This search finds the biaxial strain in the (001) plane for which TiAl2 (I4_1/amd) reaches a mean nearest-neighbour distance of 2.7325 Å, with a tolerance of 0.0010 Å. Runs use PBEsol in VASP 6.6.1. Only the following settings are available for runs: 0, +1, +2 and +3 %.

Run 1 is at 0 %: 2.7151 Å. The current value is too low, and stretching a crystal usually moves its atoms apart. The search therefore moves to +2 %. The result there is 2.7295 Å. Right direction, too short a step. At +3 % the result is 2.7348 Å. Look at +2 % and +3 %. No other setting lies between them. The target of 2.7325 Å falls between their results. But both results miss the tolerance. So the search ends with +3 % as the closest, at 2.7348 Å. Drawing a straight line between the two results gives about +2.6 %.